I searched 10 crystals of space group Cmmm for a mean nearest-neighbour distance of 1.84 Å within 0.03 Å. The mean nearest-neighbour distance of each candidate was computed individually with r2SCAN+D3(BJ) in VASP 6.6.1. The candidates and their known mean atomic masses are as follows.

| candidate | mean atomic mass (u) |
|---|---|
| AuBiF4 | 80.32 |
| InAuF4 | 64.63 |
| NbGaF8 | 31.46 |
| LiLa4AuO8 | 63.40 |
| Ga2CdBi2 | 133.96 |
| AuAsF4 | 57.98 |
| GaAlN2 | 31.18 |
| AuBiH4 | 68.33 |
| AuSbF4 | 65.79 |
| AuBiCl4 | 91.29 |

For crystals of space group Cmmm, earlier results indicate that the mean nearest-neighbour distance is mostly larger where the mean atomic mass is higher. I chose the candidates accordingly.

1. A first calculation for Ga2CdBi2 gave 2.86 Å.
2. With the result too high, a lower mean atomic mass was called for, and NbGaF8 (31.46 u) came next, giving 1.86 Å.

With this result inside the tolerance, this crystal is the one sought, found after two runs.